**Searching among crystals of three elements for a given density**

There are 13 crystals of three elements to choose from. We want one whose density is 4.79 g/cm³, within 0.30 g/cm³, and we calculate one candidate at a time with PBE in GPAW. We start from what is known. The following table lists the mean atomic mass of each candidate.

\begin{tabular}{lrr}
\hline
candidate & structure & mean atomic mass (u) \\
\hline
NbVMn & Imma & 66 \\
YAlO3 & C2/m & 33 \\
MgCuSn & half-Heusler & 69 \\
TaClO2 & P4/mmm & 62 \\
BeInAs & P6\_3/mmc & 66 \\
LiBiS2 & R-3m & 70 \\
Li2MgPb & Heusler & 61 \\
Cr2MoSi6 & C222 & 41 \\
ZrTiO4 & P2\_12\_12 & 34 \\
MoTeSe6 & P4/mmm & 87 \\
Ta4AlTe8 & F-43m & 136 \\
TaWN & P3m1 & 126 \\
Ni2PdPt & I4/mmm & 105 \\
\hline
\end{tabular}

A trend from earlier results guides the choice. Among crystals of three elements, those whose mean atomic mass is higher mostly have a density that is higher.

The search opens with TaWN, whose density turns out to be 16.17 g/cm³. Too high. To bring the value down, we move to a lower mean atomic mass. The next candidate is YAlO3 with 33 u, and it gives 4.51 g/cm³. That is close enough to 4.79 g/cm³, and the search ends with this crystal.